# Search over pressure for a target lattice parameter c in MnSnO3 (R-3)

To find the pressure at which the lattice parameter c of MnSnO3 (R-3) comes to 14.30 Å within 0.03 Å, we ran PBEsol calculations in GPAW. Calculations could be set up at 0, 3, 6, 9 and 12 GPa and at no other settings.

A first run was made at 0 GPa and gave 14.44 Å.

Because pressure usually shortens the lattice parameters and the last result was too high, the next setting followed directly: 6 GPa. Its run gave 14.13 Å.

A linear estimate from the last two runs gave about 2.7 GPa. At 3 GPa, the nearest available setting, the result was 14.28 Å.

With that, the target was met and the search was closed.